Which of 10 crystals of space group Pnma has a formation energy of -2.21 eV/atom, within 0.08 eV/atom? To find out, we calculate the formation energy with PBE+U in VASP, one candidate at a time.

To guide the search, we can use the mean atomic mass of each candidate, which is already known and given in the table.

| candidate | mean atomic mass (u) |
|---|---|
| CrCoGeO4 | 35.37 |
| MnFeAuO4 | 53.11 |
| MgVAgO4 | 35.30 |
| EuSc2PdSi3 | 61.79 |
| Tl2NiO4 | 75.92 |
| GdWBC | 90.98 |
| VWO5 | 44.97 |
| MnNiSiO4 | 29.39 |
| Eu2YMn | 111.94 |
| Li3FeO3 | 17.81 |

Our choice was guided by earlier results for crystals of space group Pnma, which show that those with a higher mean atomic mass mostly also have a higher formation energy.

Our first choice is MnNiSiO4, with a calculated formation energy of -2.33 eV/atom. The result is below the target. Following the rule of thumb, we turn to a higher mean atomic mass and try MgVAgO4 (35.30 u), which gives -2.17 eV/atom. That matches the target of -2.21 eV/atom, and so this crystal is the one sought. The search took two runs in total.